**The biaxial strain in the (100) plane that gives Cs2ZnCdO3 (Pc) a chosen mean nearest-neighbour distance**

The task is to find a biaxial strain in the (100) plane for Cs2ZnCdO3 (Pc). At that biaxial strain in the (100) plane, the mean nearest-neighbour distance should be 2.2900 Å, within 0.0006 Å. Calculations with SevenNet-l3i5+D3(BJ) in SevenNet 0.13.0 answer this. The settings at which a calculation may be performed are restricted to 0, +1, +2 and +3 %.

At 0 %, the first run yields 2.2887 Å. So far the result was too low. It is known that stretching a crystal usually moves its atoms apart. That pointed to +2 % as the next setting. The run gave 2.2945 Å. The results at 0 % and +2 % bracket the target. A run at +1 % lies in between. It gives 2.2915 Å. The search ends without a match. 0 % and +1 % are neighbouring settings. Their results bracket 2.2900 Å. Both miss the tolerance. 0 % comes closest, with 2.2887 Å. Linear interpolation puts the target at about +0.5 %.